## Adjustment of pressure for a prescribed band gap of AgGaS2 (I-42d)

For AgGaS2 (I-42d), the pressure is to be found at which the band gap equals 1.01 eV to within 0.01 eV. The question is answered by calculations with PBEsol, using ABINIT 10.8.3. No settings other than 0, 1, 2 and 4 GPa were considered in the calculations.

At 4 GPa, the first run yields 1.09 eV. A value that was too high was obtained in the first run, which used one of the two extreme settings. The remaining candidates all lay on one side, and 1 GPa was taken next. The result was 0.97 eV. The last two runs, joined by a straight line, place the target at about 2.0 GPa. At 2 GPa, the nearest setting available, 1.01 eV is obtained. The target 1.01 eV is thereby reached within the tolerance, and no further runs were made.